**Finding the biaxial strain in the (010) plane at which Hg2SeS (Cm) reaches a target mean nearest-neighbour distance**

For Hg2SeS (Cm), which biaxial strain in the (010) plane brings the mean nearest-neighbour distance to 2.573 Å? We accept a result within 0.001 Å. Calculations are done with LDA, using CP2K 2026.2. Runs are possible only at 0, +0.8, +1.6 and +2.4 %.

The search begins at 0 %, where the value is 2.555 Å. The current result is too low. We know that stretching a crystal usually moves its atoms apart. So we move to +1.6 %. The result there is 2.566 Å. Draw a straight line through the last two points. It hits the target near +2.62 %. The next run is at +2.4 % and gives 2.573 Å. The tolerance is met, and no further run is needed.